Goal: find which of 9 crystals of space group P3m1 comes to a mean nearest-neighbour distance of 2.795 Å, within 0.020 Å. I ran PBEsol in GPAW 26.7.0, one candidate after another. I had the mean atomic mass for every candidate beforehand. Here it is:

| candidate | mean atomic mass (u) |
|---|---|
| VGaGeC | 51 |
| Mg4SiGeO8 | 23 |
| ZrTaWN3 | 83 |
| MgZn8CdSe10 | 72 |
| AgAu2Sn2 | 148 |
| Ta3Si3Ge5C | 84 |
| Zn3CdSe4 | 78 |
| Zn4TeSe2S | 72 |
| CuAuSn2 | 124 |

For crystals of space group P3m1, earlier results point to a pattern: a higher mean atomic mass usually comes with a larger mean nearest-neighbour distance. That is what I went by here.

First candidate: CuAuSn2, with 2.650 Å.

Below the target, so I went to a higher mean atomic mass. AgAu2Sn2 (148 u) gives 2.791 Å.

That matches the target of 2.795 Å within the tolerance, so this crystal is the one, found after two runs.